Using SevenNet-l3i5 in SevenNet 0.13.0, we calculate the elastic constant C44 of 13 crystals that contain platinum one at a time until we find one at 61 GPa, within 3 GPa.

We start from the volume per atom of each candidate, which earlier calculations provide:

| candidate | structure | volume per atom (Å³) |
|---|---|---|
| Al2PtRh | P4/mmm | 14.2 |
| FeNiPt2 | P-6m2 | 13.6 |
| FeNi2Pt | P-6m2 | 12.6 |
| TiPt3 | Cu3Au type | 15.4 |
| PtRhRu2 | I4/mmm | 14.5 |
| Ni2PtSn | Heusler | 14.1 |
| Al2Pt9Ge | P-3m1 | 15.3 |
| PdPtSi | P-62m | 14.7 |
| ScPt | CsCl type | 18.1 |
| ThPt2Si2 | Fmmm | 18.1 |
| Cd2AuPtGe2 | R-3m | 21.9 |
| Ga2PtRh | P4/mmm | 14.8 |
| Cs4PtRhF12 | P-3m1 | 20.1 |

Among crystals that contain platinum, a larger volume per atom has mostly gone together with a lower elastic constant C44 in earlier results. That trend helps decide which candidate to try next. Our first calculation was for Cd2AuPtGe2. Its elastic constant C44 is 7 GPa. The result is below the target, which points to a crystal with a smaller volume per atom. Next is ScPt (18.1 Å³), giving 36 GPa. A linear estimate from the two most recent results gives a volume per atom of about 14.8 Å³. The nearest remaining crystal is Ga2PtRh, with 14.8 Å³, and it gives 13 GPa. Here the rule of thumb fails. Ga2PtRh moves away from the target, so more than the volume per atom matters. Since the value is too low, we picked FeNi2Pt, which has a smaller volume per atom of 12.6 Å³. The result is 73 GPa. From a linear estimate through the last two points, the target corresponds to a volume per atom near 13.0 Å³. The closest candidate left is FeNiPt2, at 13.6 Å³, which yields 64 GPa. This is within the tolerance, so this crystal is the one sought.